The task is to find which of 10 crystals of space group I-42m has a band gap of 3.65 eV, within 0.10 eV. The band gap is calculated for one candidate at a time with HSE06 in VASP. We did not relax the structures with the same method: that step was done with PBEsol. The following table gives the known mean atomic mass of each candidate.

```
candidate   mean atomic mass (u)
ZrHf2TiO8                  52.01
MgAg2GeS4                  55.11
Ga4SbAs3                   78.18
KAg2AsO4                   49.22
GaCu2AgTe4                101.89
NaGdTi2O6                  37.20
In4SbAs3                  100.73
Mg4TeSe2S                  51.85
Al4SbAs3                   56.81
CdCu2SnS4                  60.81
```

For crystals of space group I-42m, earlier results suggest that the band gap is mostly smaller when the mean atomic mass is higher. The choice of candidates follows this trend. The first candidate is Mg4TeSe2S, and its band gap comes out as 3.39 eV. Since the value is too low, we pick KAg2AsO4, whose mean atomic mass is lower at 49.22 u. The calculation gives 1.71 eV. The result for KAg2AsO4 moved away from the target, against the rule of thumb, so the mean atomic mass is not all that counts. The search goes on. Since the value is too low, we pick NaGdTi2O6, whose mean atomic mass is lower at 37.20 u. The calculation gives 3.72 eV. This is the crystal the search was looking for.